Calculations with PBEsol in GPAW are used to determine the biaxial strain in the (001) plane at which the volume per atom of ZnCd3Te2Se2 (Pm) equals 29.11 Å³, within 0.03 Å³. Only a limited set of settings is available for the calculations, namely -2.25, -1.5, -0.75 and 0 %.

A first run is made at 0 %, and a value of 29.33 Å³ is obtained. The next setting is fixed by the observation that stretching a crystal usually gives it more volume. As the present value is too high, the run is made at −1.5 %. It gives 28.89 Å³.

A straight line through the last two runs reaches the target at about −0.75 %. The nearest available setting is −0.75 %, which gives 29.11 Å³. The result agrees with the target within the tolerance, so the search is stopped after three runs.